This entry records a search among 13 crystals of four elements for one with an isotopically pure lattice thermal conductivity at 300 K of 5 W/(m K), to within 1 W/(m K). Candidates are calculated one after another using PET-MAD-S 1.6+D3(BJ) in UPET 0.3.1.

The table below lists the Debye temperature of the candidates, taken from previous calculations.

```
candidate    structure  elastic Debye temperature (K)
SiGeSn2O8         Cmmm                         690.03
CaAlSbO         P6_3mc                         362.90
Cd4HgTe3Se2        R3m                         154.18
SiSn2PbO8         Cmmm                         547.65
MgCd4Te3Se2        R3m                         167.75
CaAlBiO         P6_3mc                         290.29
Li2Zn2AsP        P-4m2                         456.00
Zn2CdHgS4          R3m                         230.96
CaAlPO          P6_3mc                         547.90
CaAlAsO         P6_3mc                         457.97
Zn2CdHgSe4         R3m                         202.04
ZnCd4Te3Se2        R3m                         174.53
HfSiSn2O8         Cmmm                         614.01
```

Earlier results for crystals of four elements show that those with a higher Debye temperature mostly have a higher isotopically pure lattice thermal conductivity at 300 K. This trend guides the choice of candidates here.

The search began with Li2Zn2AsP. Its isotopically pure lattice thermal conductivity at 300 K came out as 7 W/(m K).

Too high. Following the rule of thumb, CaAlSbO was chosen next for its lower Debye temperature of 362.90 K, and it gave 5 W/(m K).

The result matches the target of 5 W/(m K), so this is the crystal that was looked for. The search took two runs.